The task is to find the pressure that brings the volume per atom of Li3P (P6_3/mmc) to 13.8 Å³, within 0.1 Å³. Each run is a MACE-MPA-0 calculation in MACE. Runs are available only at 0, 3, 6, 9 and 12 GPa.

First run: at 0 GPa, the result is 14.8 Å³. So far the value is too high. We know that pressure lowers the volume per atom. The search therefore moves to 3 GPa. The result is 13.8 Å³. The target was 13.8 Å³. This result lies within the tolerance, so we stop after two runs.